For TiN (rock salt), the task is to tune the share of Ti replaced by V until the transverse speed of sound is 5.99 km/s, within 0.02 km/s. Each setting is calculated with PBEsol in VASP. The setup allows runs at 0, 25, 50 and 100 % only, and nothing in between.

The search begins at 50 %, with a result of 5.59 km/s. This is too low. A single run says nothing about which way the value moves, so we tried 0 % as well and got 6.00 km/s. That meets the target of 5.99 km/s within the tolerance, which ends the search after two runs. An interpolation between the runs puts the exact value of 5.99 km/s at about 1.2 %.